The question is which pressure brings the minimum direct gap of LiBr (wurtzite) to 4.82 eV, within 0.02 eV. It is answered with PBEsol in Quantum ESPRESSO. Values are available at 0, 1.5, 3 and 4.5 GPa. Other settings have no entries.

At 4.5 GPa, the first run gives 5.19 eV. The first result, from an end setting, was too high. Settings on one side are all that is left. We try 3 GPa next. The result is 5.09 eV. By a straight line through the last two points, the target lies at about -1.0 GPa. Nearest setting: 0 GPa. Result: 4.83 eV. This is within the tolerance. The search ends here.